To find the pressure at which Ca4BiAs (I4mm) attains a maximum zone-centre phonon frequency without LO shift of 236.6 cm⁻¹, within 0.5 cm⁻¹, we performed a series of PET-OMAD-S calculations with UPET 0.3.1. Since runs are possible only at 0, 0.5, 1, 1.5 and 2 GPa, the answer is restricted to these values.

Starting at 0 GPa, we obtain 227.6 cm⁻¹. The opening run used an extreme setting and fell short of the target. This left settings on only one side to test, so 0.5 GPa was tried next and yielded 230.3 cm⁻¹. The straight line defined by the last two results crosses the target at approximately 1.67 GPa, so the next run was made at 1.5 GPa, the nearest available setting. It yields 235.3 cm⁻¹. The direction of the last step was correct, but its size was insufficient. A run further along, at 2 GPa, gives 236.9 cm⁻¹. This is close enough to the target of 236.6 cm⁻¹ to fall within the tolerance, which ended the search. An interpolation between the calculated points places the exact value of 236.6 cm⁻¹ at approximately 1.906 GPa.